**Finding the share of In replaced by Al that gives In8Sb7As (Fmm2) a target lattice parameter a**

At which share of In replaced by Al does the lattice parameter a of In8Sb7As (Fmm2) come to 9.1468 Å, within 0.0300 Å? Calculations with PET-OMAD-S in UPET 0.3.1 answer the question. A run is possible at 0, 25, 50, 87.5 and 100 %, and at no setting in between or beyond.

We start at 50 % and obtain 8.8414 Å. The value lies below the target. A single run cannot tell the direction, so we try 0 % next and obtain 9.1425 Å. The result is close enough to the target, and no further run is needed.